Finding the share of In replaced by Al that gives In4SbAsP2 (Pm) a set lattice parameter c

The question is which share of In replaced by Al brings the lattice parameter c of In4SbAsP2 (Pm) to 6.990 Å, within 0.030 Å. Each run uses r2SCAN in VASP. Runs can be made at 0, 25, 50, 75 and 100 % and at no other settings.

Starting at 75 % gives 7.095 Å.
That is too high, and one run does not show which way to go. A second run at 50 % gives 7.241 Å.
A linear estimate from the last two runs puts the target near 93 %. The closest setting, 100 %, yields 6.989 Å.
That is close enough to 6.990 Å, within tolerance, so no further run is made.

All runs, in the order made:

| share replaced (%) | c (Å) |
|---|---|
| 75 | 7.095 |
| 50 | 7.241 |
| 100 | 6.989 |